Which share of Te replaced by Se brings the mean nearest-neighbour distance of MgTe (wurtzite) to 2.584 Å within 0.005 Å? Runs with r2SCAN+D3(BJ) in VASP 6.6.1 answer this. We can only run the calculations at 0, 16.7, 66.7, 83.3 and 100 %.

We start at 0 %. The result is 2.780 Å.

The first run used an end setting and gave a value that was too high. Only settings on one side remain. The next is 66.7 %, which gives 2.597 Å.

The last step went the right way but not far enough. The next run, at 83.3 %, gives 2.573 Å.

Neighbouring settings 66.7 % and 83.3 % bracket the target of 2.584 Å. Neither result is close enough. The nearer one is 83.3 %, with 2.573 Å. A straight line between them meets the target at about 76 %.